To find the biaxial strain in the (110) plane that gives LaTe (rock salt) a mean nearest-neighbour distance of 3.2199 Å (within 0.0030 Å), I ran VASP with r2SCAN at several settings. Keep in mind that the settings are limited to -1.5, -0.75, 0, +0.75 and +1.5 %.

I started at 0 %. That gave 3.2457 Å. We are too high at this point. It is known that stretching a crystal usually moves its atoms apart. That points to -1.5 %, which gives 3.1968 Å. From the last two runs, a linear estimate gives roughly -0.79 %. So I ran -0.75 %, the nearest setting. That gave 3.2211 Å. This lies within the tolerance of the target. The search took three runs.